Calculations with MACE-MPA-0 in MACE 0.3.16 are used to search 12 crystals of two elements. The target is a maximum zone-centre phonon frequency without LO shift of 381 cm⁻¹, with a tolerance of 10 cm⁻¹. One candidate is calculated at a time. The table below gives the mean nearest-neighbour distance of each candidate, taken from earlier calculations.

```
candidate	mean nearest-neighbour distance (Å)
Mn2Al (I4/mmm)	2.4151
Ge4Sn (R3m)	2.5086
TaW (Cmme)	2.7570
Pd4Mo (I4/m)	2.7502
V13Ni3 (P4/mmm)	2.5546
GaN (zinc blende)	1.9649
AlIr (CsCl type)	2.6065
GaP (zinc blende)	2.3848
ZrO2 (I4_1/amd)	2.1067
ZrSe2 (P4_2/nmc)	2.6965
Al2Rh (P4/mmm)	2.5437
W5N6 (P6_3/mcm)	2.1146
```

For crystals of two elements, earlier results indicate that the mean nearest-neighbour distance and the maximum zone-centre phonon frequency without LO shift tend to move in opposite directions. This informs which candidate to try. A first calculation, for V13Ni3, gives a maximum zone-centre phonon frequency without LO shift of 269 cm⁻¹. The value is too low. A smaller mean nearest-neighbour distance is called for, so GaP comes next (2.3848 Å). The result is 331 cm⁻¹. The result lies below the target. We therefore turn to a crystal with a smaller mean nearest-neighbour distance: W5N6, at 2.1146 Å. Its value is 461 cm⁻¹. The search ends here without a match. The results so far, together with the rule that guided the search, place the wanted crystal at a mean nearest-neighbour distance between 2.1146 Å and 2.3848 Å. None of the untried candidates lies in that range. The closest result was that of GaP, at 331 cm⁻¹.